**Tuning the minimum direct gap of AlAs (zinc blende) by varying the biaxial strain in the (001) plane**

Here it is shown how the biaxial strain in the (001) plane can be found at which the minimum direct gap of AlAs (zinc blende) equals 1.623 eV to within 0.010 eV. Each run is a calculation with PBE in Elk 10.4.9. Runs are restricted to a fixed set of settings, namely -1, -0.5, 0, +0.5 and +1 %.

First, the calculation is run at 0 %, giving 1.759 eV.

So far the value is too high. One run is not enough to show which way to go, so the calculation is repeated at +1 %, giving 1.616 eV. The required accuracy has been reached, and the search is finished with two runs.